### The biaxial strain in the (001) plane needed for a given maximum zone-centre phonon frequency without LO shift of SrO2 (Cmcm)

For SrO2 (Cmcm), the question is which biaxial strain in the (001) plane gives a maximum zone-centre phonon frequency without LO shift of 880.19 cm⁻¹, with a tolerance of 1.00 cm⁻¹. The runs use PBEsol in the unnamed code. Calculations are available only at -1, 0, +1 and +2 %.

The calculation at 0 %, the first in the series, gives 898.48 cm⁻¹. As the value exceeds the target and the direction is not yet known, the next run is at -1 %. It gives 908.77 cm⁻¹. On a straight line through the last two runs, the target falls at roughly +1.8 %. The next run is therefore at +2 %, which gives 880.43 cm⁻¹. That is close enough to the target of 880.19 cm⁻¹, and the search stops here.